The question here is which of 15 crystals of space group Imm2 has a formation energy of −0.99 eV/atom, within 0.09 eV/atom, where the formation energy is calculated with PBEsol in VASP one candidate at a time.

From previous calculations we already know the mean nearest-neighbour distance of each candidate. These values are listed here.

```
candidate    mean nearest-neighbour distance (Å)
W2SiSnO8                                    1.87
GeSn5C4                                     2.23
AlCuPt                                      2.61
Ga2InSbP2                                   2.44
RbLaPdO3                                    2.16
B5Sb3As2                                    2.14
TiNbVN3                                     2.08
Ga2In3Sb4As                                 2.68
Ga3In2As3P2                                 2.45
ZrTiSnPbO6                                  2.03
Ta5VC3N3                                    2.05
Mg3Zn4O7                                    1.97
Nb5V2C3N4                                   2.12
Al2In3As5                                   2.51
B5SbAs2P2                                   2.04
```

Since earlier results for crystals of space group Imm2 show that those with a larger mean nearest-neighbour distance mostly have a higher formation energy, we let the mean nearest-neighbour distance guide which candidate comes next. Starting with GeSn5C4, the formation energy is 0.73 eV/atom. Because the result is too high, we choose W2SiSnO8 next, whose mean nearest-neighbour distance of 1.87 Å is smaller. Its value is −1.94 eV/atom. Fitting a straight line through the two most recent results gives a mean nearest-neighbour distance of about 2.00 Å, and the nearest remaining candidate, ZrTiSnPbO6 at 2.03 Å, yields −2.47 eV/atom. Contrary to the rule of thumb, ZrTiSnPbO6 takes us further from the target, which shows that the mean nearest-neighbour distance alone does not decide the outcome. We carry on from here. Because the result is too low, we choose B5Sb3As2 next, whose mean nearest-neighbour distance of 2.14 Å is larger. Its value is 0.25 eV/atom. The linear estimate from the last two results is a mean nearest-neighbour distance of about 2.09 Å, so we take TiNbVN3, whose mean nearest-neighbour distance of 2.08 Å is nearest among those left. It gives −1.45 eV/atom. A linear estimate based on the last two results points to a mean nearest-neighbour distance of about 2.10 Å. Among the candidates still open, Nb5V2C3N4 (2.12 Å) is nearest, giving −0.93 eV/atom. That matches the target of −0.99 eV/atom closely enough, and this crystal is the one the search was after.